### Finding the strain along [0001] under uniaxial stress that gives ZnBeS2 (P3m1) a chosen mean nearest-neighbour distance

At which strain along [0001] under uniaxial stress does the mean nearest-neighbour distance of ZnBeS2 (P3m1) reach 2.157 Å? We allow a tolerance of 0.001 Å and find the answer with PBEsol calculations in VASP 6.6.1. Before we look for an answer, keep in mind that calculations can only be run at a fixed set of settings, namely -2, -1, 0, +1 and +2 %.

Our first calculation is at +2 %, and the result is 2.170 Å.
The value so far is too high. We know that stretching a crystal usually moves its atoms apart, so the next setting should lie on the side this points to. We try 0 %, which gives 2.156 Å.
Because this is within the tolerance, the search is finished after two runs.